Question: which share of Ti replaced by Zr brings the volume per atom of SrTiO3 (cubic perovskite) to 12.891 Å³, within 0.100 Å³? Method: rigid-ion Morse in LAMMPS. The settings that can be computed are 0, 25, 50, 75 and 100 %.

The first calculation is done at 75 %. It gives 13.821 Å³. The value lies above the target. A second point is needed. At 25 %, the result is 12.627 Å³.

Since the target falls between the values at 25 % and 75 %, the next setting is 50 %. It gives 13.214 Å³. 25 % and 50 % are neighbouring settings. The target of 12.891 Å³ lies between their results. Neither result is within the tolerance. The closer one is 25 %, with 12.627 Å³. A straight line between the two results reaches 12.891 Å³ at about 36 %.